Which of 11 crystals of three elements has a mean nearest-neighbour distance of 2.79 Å, to within 0.06 Å, is determined by calculating one candidate after another with PBE in VASP. The table below summarizes the mean atomic mass of each candidate, which does not need to be calculated.

```
candidate	mean atomic mass (u)
CsLiI2 (P-3m1)	98.41
LiLaO2 (P3m1)	44.46
CaMgB8 (Pmn2_1)	15.09
K2LiP (Cmcm)	29.03
HfGaHg (P-6m2)	149.60
LiScC2 (P4/nmm)	18.98
Zr4AlC3 (P6_3/mmc)	53.49
Ba4AlSn3 (Pmm2)	116.55
MoTeS6 (P4/mmm)	51.99
Mo4SiGe7 (Pm)	76.69
NaHgCl2 (P4/mmm)	73.62
```

The choice of the next candidate was guided by earlier results for crystals of three elements, according to which the mean nearest-neighbour distance mostly rises with the mean atomic mass.

For CsLiI2, the first candidate, the mean nearest-neighbour distance is calculated to be 3.33 Å. As the value exceeds the target, a candidate with a lower mean atomic mass is chosen, namely Zr4AlC3 (53.49 u), which yields 2.39 Å. Assuming a linear relation between the last two points, the target corresponds to a mean atomic mass of roughly 72.60 u. Among the candidates left, NaHgCl2 is closest at 73.62 u, and it yields 2.85 Å. This crystal is thus the one sought, and no further candidates were calculated. In total, three runs were made.